Adjusting biaxial strain in the (001) plane to reach a chosen Fermi velocity in CrC (rock salt)

I wanted to find the biaxial strain in the (001) plane at which the Fermi velocity of CrC (rock salt) reaches 2.890 ×10⁵ m/s, within 0.020 ×10⁵ m/s, using PBEsol calculations in VASP. Calculations can be carried out at -3, -2, -1 and 0 % and at no other setting.

Starting point: 0 %, result 2.819 ×10⁵ m/s. I started at the end of the available range and got a value that was too low. That leaves only the settings on one side, and I continued with −1 %, which gave 2.886 ×10⁵ m/s. The result lies within the tolerance of the target, so no further runs are needed.